The question is which of 8 crystals that contain ruthenium has a density of states near the Fermi level of 1.124 states/eV per atom, within 0.020 states/eV per atom. The density of states near the Fermi level is calculated for one candidate at a time with r2SCAN in VASP. The calculations were done on structures that had previously been relaxed with PBEsol.

For each candidate, the mean atomic mass is known beforehand. These values are listed here.

```
candidate   structure  mean atomic mass (u)
Ru4SiGe         P-6m2                    84
RuPbS4           Cmmm                    73
NiRu3Si3Ge         Pm                    65
PtRu2       CdI2 type                   132
CoAgPtRu         Pmmm                   116
Co2NiRu         P-6m2                    69
CoRu2            Fmmm                    87
KScRu2O6       P4/mmm                    38
```

Among crystals that contain ruthenium, a higher mean atomic mass has mostly been found together with a higher density of states near the Fermi level in earlier results. The choice of the next candidate was guided by this. For Co2NiRu, the first candidate, a density of states near the Fermi level of 0.964 states/eV per atom is calculated. With the result below the target, CoRu2 is calculated next, as its mean atomic mass of 87 u is higher. This yields 1.122 states/eV per atom. The target of 1.124 states/eV per atom is met within the tolerance, so this crystal is the one that was looked for.